The aim was to find the biaxial strain in its plane at which the band gap of Ga6Te3Se2S (single layer) reached 1.17 eV, within 0.02 eV. This was determined by calculations with PBE in VASP. Runs were possible only at the following settings: 0, +1, +2 and +3 %.

At +2 %, the initial calculation yielded 1.32 eV. Being too high, the result called for a second run, since one run alone did not indicate the direction. At +3 %, the value was 1.16 eV. The value was within the tolerance, so the search concluded after two runs. Interpolation between the runs indicated that exactly 1.17 eV would be reached at about +2.94 %.